### CdHg3Te3S (Pmm2): finding the share of Hg replaced by Mg that gives the wanted longitudinal speed of sound

Target: a longitudinal speed of sound of 3.020 km/s for CdHg3Te3S (Pmm2), within 0.050 km/s. To get there, the share of Hg replaced by Mg is changed and each run is calculated in VASP 6.6.1 with PBE. Calculations are limited to 0, 33.3, 66.7 and 100 %.

The first setting tried is 100 %, which gives 3.796 km/s.

Too high on the first run, which already used an extreme setting. The remaining choices all lie on one side. Trying 66.7 %: 3.327 km/s.

Straight-line estimate: 45 %. The run at 33.3 %, nearest to it, yields 3.019 km/s.

Done after three runs. The setting 33.3 % gives 3.019 km/s.